## Ta (bcc): finding the biaxial strain in the (001) plane for a given product of resistivity and mean free path

The product of resistivity and mean free path of Ta (bcc) is to be brought to 4.30 ×10⁻¹⁶ Ω m², within 0.01 ×10⁻¹⁶ Ω m², by choosing the biaxial strain in the (001) plane. Each run is an optB88-vdW calculation in SIESTA 5.4.2. Restrict the search to 0, +1, +2 and +3 %, since these are the only settings at which runs can be carried out.

The first run, at 0 %, gives 4.17 ×10⁻¹⁶ Ω m².
Since the first run was already at an end of the range and came out too low, all remaining settings lie on one side. +2 % is next and gives 4.24 ×10⁻¹⁶ Ω m².
A straight line through the last two runs reaches the target at about +3.7 %. The nearest available setting is +3 %, which gives 4.30 ×10⁻¹⁶ Ω m².
The result agrees with the target of 4.30 ×10⁻¹⁶ Ω m² within the tolerance, so no further runs are needed.